Search for the pressure that sets the lattice parameter a of SrCaTi2O6 (I-42m)

For SrCaTi2O6 (I-42m), the pressure is sought at which the lattice parameter a equals 5.318 Å to within 0.003 Å. Each run uses LDA in VASP. The available settings are limited to 0, 2, 4 and 6 GPa.

The search begins at 2 GPa, with a result of 5.336 Å. It is known that pressure usually shortens the lattice parameters. With the value so far too high, the search moves to 4 GPa, which yields 5.316 Å.

The result lies within the tolerance, so the search stops here. An exact value of 5.318 Å corresponds, by interpolation between the runs, to about 3.80 GPa.